# A search for mean nearest-neighbour distance among crystals of the CsCl type that contain nickel

This search uses SevenNet-0 in SevenNet to calculate the mean nearest-neighbour distance of 9 crystals of the CsCl type that contain nickel, one at a time, until one comes to 2.41 Å within 0.01 Å. Each candidate's mean atomic mass is already available. Here they are.

| candidate | mean atomic mass (u) |
|---|---|
| NiPt | 126.89 |
| InNi | 86.76 |
| AlNi | 42.84 |
| TiNi | 53.28 |
| NiCu | 61.12 |
| GaNi | 64.21 |
| LiNi | 32.82 |
| NiSn | 88.70 |
| NiB | 34.75 |

The choice is guided by a trend seen earlier for crystals of the CsCl type that contain nickel: those with a higher mean atomic mass tend to have a larger mean nearest-neighbour distance.

For the first candidate, InNi, the calculated mean nearest-neighbour distance is 2.73 Å.

Above target. Next is LiNi, chosen for its lower mean atomic mass (32.82 u), and it gives 2.41 Å.

That is a match, which ends the search after two runs.